Among 9 crystals that contain tin, we search for one whose band gap equals 3.76 eV to within 0.10 eV. Each candidate is calculated in turn with SCAN in VASP 6.6.1. The structures used here had previously been relaxed with LDA. The table below lists the mean atomic mass of each candidate, which is already known.

\begin{tabular}{lrr}
\hline
candidate & structure & mean atomic mass (u) \\
\hline
Ba6GeSnO2 & P4/mmm & 105 \\
SiGeSnN4 & P2\_1/m & 39 \\
Sr2TiSnO6 & I4/m & 44 \\
Hf2AgIrSn2 & R3m & 149 \\
Ba6ZrSnO2 & P4/mmm & 107 \\
Hf2GeSnO8 & Pm & 56 \\
SrSnO3 & P4/mbm & 51 \\
Ba2SrCaSn4O12 & I4/mmm & 53 \\
Ca2TiSnO6 & I4/m & 34 \\
\hline
\end{tabular}

Earlier results give a useful pointer here: among crystals that contain tin, those with a higher mean atomic mass tend, in most cases, to have a smaller band gap.

The search starts with SiGeSnN4, whose band gap is found to be 2.29 eV.

That falls short of the target, which points to a lower mean atomic mass. The next candidate is Ca2TiSnO6 (34 u), and it yields 3.82 eV.

With Ca2TiSnO6 at 3.82 eV, the target is met.